At which pressure does the volume per atom of ReWO6 (P4/mmm) come to 13.353 Å³, within 0.020 Å³? This is determined from PBEsol calculations carried out in Quantum ESPRESSO. The set of settings at which runs are possible is limited to 0, 3, 6 and 9 GPa.

The initial run is made at 0 GPa and yields 13.493 Å³.

The current value is too high. It is known that pressure lowers the volume per atom. The search therefore moves to 6 GPa, which yields 13.194 Å³.

From a linear estimate based on the last two runs, the target lies at about 2.8 GPa. The next run is therefore made at 3 GPa, the nearest available setting, and gives 13.339 Å³.

With 13.339 Å³ at 3 GPa, the target of 13.353 Å³ is met, after three runs.